The question here is at which biaxial strain in the (0001) plane the minimum direct gap of Mg2ZnO3 (P-3m1) reaches 3.01 eV, within 0.01 eV. We answer it with PBEsol calculations in Elk. Only a fixed set of settings is available for runs, namely 0, +1, +2 and +3 %.

Starting at +1 %, we get 3.09 eV. That is too high, and from one run we cannot tell which way to go, so the second run is at +2 %. It gives 3.01 eV. The target of 3.01 eV is met within the tolerance, and the search ends here.